At which thickness of a film with (11-20) faces does InAlN2 (R3m) attain a mean nearest-neighbour distance of 1.915 Å, within 0.001 Å? PBEsol calculations in VASP address this. The accessible settings are limited to 4.9, 6.6, 8.2 and 9.9 Å.

A first calculation at 6.6 Å returns 1.901 Å. Below target after one run, the search continues at 4.9 Å, with a result of 1.895 Å.

The wrong direction was taken last time. A run at 8.2 Å returns 1.915 Å. This value is within the tolerance, and the search stops here after three runs.

The table below collects every run reported here, ordered as carried out.

```
thickness (Å),mean nearest-neighbour distance (Å)
6.6,1.901
4.9,1.895
8.2,1.915
```